# Tuning the strain along [100] under uniaxial stress to reach a chosen density in Bi3Sb (Cm)

Which strain along [100] under uniaxial stress brings the density of Bi3Sb (Cm) to 8.63 g/cm³? We accept anything within 0.01 g/cm³. To find out, we run PBE in GPAW 26.7.0. The catch is that runs exist for 0, +0.75, +1.5 and +2.25 % and for nothing in between.

The first run is at 0 %. It gives 8.74 g/cm³. The value came out too high. What we know is that stretching a crystal usually lowers its density. So +0.75 % is the sensible next step. It gives 8.71 g/cm³. Use the last two points for a linear estimate. That gives about +2.75 %. The available setting nearest to it is +2.25 %, with 8.64 g/cm³. That result falls inside the tolerance. The search ends here, with three runs in total.